## Screening crystals that contain cadmium for a target minimum optical phonon frequency

Among 13 crystals that contain cadmium, we look for a minimum optical phonon frequency of 31 cm⁻¹, to within 2 cm⁻¹, running MACE-MPA-0 in MACE 0.3.16 for one candidate after another.

From earlier calculations, each candidate has a known bulk modulus:

```
candidate	structure	bulk modulus (GPa)
Mg2Zn5CdO8	Cm	115.9
CdCu2GeO4	P-3m1	99.2
MgZn4CdTe6	C2	41.8
MgZnCdO3	Imm2	104.9
GaIn3Cd2O8	R-3m	131.2
Zn2CdHgS4	Cm	57.0
Zn3CdO4	R3m	112.8
ZnCdSeS	Pmm2	52.1
MgCdO2	R3m	95.8
CdSnS3	R-3	62.3
Zn3CdSn2O8	Imm2	134.8
Cd7Se2S5	R3m	47.3
Cd5TeSe4	I-4m2	38.1
```

Guiding the choice is a trend from earlier results for crystals that contain cadmium: those with a higher bulk modulus mostly have a higher minimum optical phonon frequency. For MgZnCdO3, the first candidate, the minimum optical phonon frequency is 79 cm⁻¹. Since the result exceeds the target, Cd5TeSe4 follows, with a lower bulk modulus of 38.1 GPa, and yields 31 cm⁻¹. This crystal is the one sought, matching 31 cm⁻¹. The search ends after two runs.